The question for AlGa3SbAs3 (Cm) is which strain along [001] under uniaxial stress gives a minimum direct gap of 0.740 eV within 0.010 eV. Runs with r2SCAN in VASP 6.6.1 settle it. The available runs cover -1.6, -0.8, 0, +0.8 and +1.6 % and no other settings.

The first run, at 0 %, gives 0.801 eV. Too high, but a single run does not tell us the direction. At -1.6 % the result is 0.885 eV. Drawing a straight line through the last two points gives about +1.16 %. The nearest setting we can use, +0.8 %, yields 0.741 eV. That meets the target of 0.740 eV within the tolerance. The search ends after three runs.

Below, the runs described above are listed in the sequence in which they were made.

```
strain (%)  minimum direct gap (eV)
0                             0.801
-1.6                          0.885
0.8                           0.741
```